The task was to set the thickness of a film with (001) faces so that PbF2 (Pnma) had a mean nearest-neighbour distance of 2.3954 Å, within 0.0050 Å. Calculations with r2SCAN in VASP 6.6.1 answered it. The available settings were 3.8, 7.6, 11.5 and 15.3 Å. No others could be used.

First we tried 7.6 Å. That gave 2.3544 Å. That was too low. One run did not show which way to go, so we tried 3.8 Å. It gave 2.2883 Å.

That moved away from the target. So the next run was at 11.5 Å, on the other side. It gave 2.3815 Å. The last step went the right way but not far enough. The next run was at 15.3 Å. It gave 2.3965 Å. The target was 2.3954 Å, and this result fell within the tolerance. The search ended.